Locating the share of S replaced by Se at which HfSnS4 (single layer) attains a prescribed lattice parameter a

We ask what share of S replaced by Se brings the lattice parameter a of HfSnS4 (single layer) to 3.7848 Å, allowing a deviation of 0.0070 Å. The answer is sought through calculations with PET-MAD-S 1.6+D3(BJ) in UPET 0.3.1. It should be kept in mind that the available settings are restricted to 0, 25, 50, 75 and 100 %, and no calculation can be performed between or beyond them.

At 75 %, the starting point, the result is 3.7420 Å. As the result is too low and one run is not enough to tell the direction, we try 50 % next, which gives 3.7139 Å. This moved away from the target, so we turn to the other side and try 100 %, which gives 3.7856 Å. That is close enough to 3.7848 Å, so no further run is needed. The setting that gives exactly 3.7848 Å lies, by interpolation between the runs, at about 99.5 %.